This report covers a search for the share of N replaced by O that gives ScAlIn2N4 (Pm) a lattice parameter a of 5.902 Å within 0.005 Å, based on PBEsol calculations in Quantum ESPRESSO 7.5. Only 0, 6.25, 12.5 and 25 % are available as settings for the runs.

The initial calculation is made at 25 % and returns 5.944 Å.

With 12.5 %, the next run gives 5.904 Å. This follows from the first run, which used the outermost setting and returned a value that was too high, so only one side of the range was left to search. The search ends here, since the result is close enough to the target. Total: two runs.